**Picking a crystal by band gap from among crystals of space group C2/m**

The question here is which of 12 crystals of space group C2/m has a band gap of 2.222 eV, within 0.200 eV. We calculate the band gap one candidate at a time with r2SCAN+D3(BJ) in VASP. Before any of this, the structures had already been relaxed with PBEsol. The table below gives the mean atomic mass of each candidate, which we know in advance.

| candidate | mean atomic mass (u) |
|---|---|
| GaInO3 | 46.5 |
| In2CuSn | 103.0 |
| MgIn2 | 84.6 |
| Na6ZnGa2 | 38.1 |
| MgSiO3 | 20.1 |
| AgBiO2 | 87.2 |
| NaLi5Br2Cl4 | 29.9 |
| SiGe4SnN8 | 39.2 |
| Bi | 209.0 |
| Na3Li3Br2Cl4 | 32.6 |
| SiGeSn | 73.1 |
| In | 114.8 |

Earlier results for crystals of space group C2/m show that those with a higher mean atomic mass mostly have a smaller band gap, and we use this to guide the choice.

We start with In, and its band gap comes out as 0.000 eV. With the value below the target, SiGeSn is tried next for its lower mean atomic mass of 73.1 u. The result is 0.277 eV. This is below the target. The next crystal is NaLi5Br2Cl4, whose mean atomic mass of 29.9 u is lower. It gives 6.231 eV. If we draw a straight line through the last two points, the target sits near a mean atomic mass of 59.0 u. The nearest remaining candidate is GaInO3, at 46.5 u, which gives 2.093 eV. That matches the target of 2.222 eV, and we can stop after four runs.